# Control of the pressure to set the lattice parameter c of ZrHfTi2Si8 (Cm)

For ZrHfTi2Si8 (Cm), the pressure required for a lattice parameter c of 7.21 Å within 0.01 Å is located by successive PET-MAD-S 1.6 runs in UPET 0.3.1. Calculations are available only at the following settings: 0, 2, 4, 6 and 8 GPa.

At 0 GPa, the initial calculation yields 7.31 Å.

The current value is too high. Since pressure usually shortens the lattice parameters, the next run uses 4 GPa and gives 7.21 Å.

This lies within the tolerance, and the search ends.